For NaSn2BiO6 (P4mm), the pressure was sought at which the calculated volume per atom equals 13.530 Å³ within 0.020 Å³. All runs used PBE in VASP 6.6.1. At 0, 1.5, 3 and 4.5 GPa, and at no other setting, runs could be performed.

Starting at 0 GPa, the calculation yields 14.008 Å³. The value obtained so far is too high. Since pressure lowers the volume per atom, the next run uses 3 GPa, which gives 13.674 Å³.

The linear estimate based on the last two runs is about 4.3 GPa. Running at the nearest available setting, 4.5 GPa, yields 13.524 Å³. With 13.524 Å³ at 4.5 GPa, the target is met after three runs.